The aim is to determine at which biaxial strain in the (11-20) plane the density of TaSi2 (P6_222) reaches 9.15 g/cm³, within 0.02 g/cm³. This is addressed with calculations at the PBE level in VASP. Calculations are available only at -2.25, -1.5, -0.75 and 0 %.

Initially, a run is made at 0 %. It returns 8.95 g/cm³. So far the result is too low. It is known that stretching a crystal usually lowers its density. The search therefore moves to -0.75 %, and the result there is 9.05 g/cm³. The last two results, joined by a straight line, point to about -1.50 %. The nearest available setting is used, at -1.5 %, and gives 9.16 g/cm³. With this result inside the tolerance, the search is complete after three runs.

All runs are listed in the following table in the order of their execution.

| strain (%) | density (g/cm³) |
|---|---|
| 0 | 8.95 |
| -0.75 | 9.05 |
| -1.5 | 9.16 |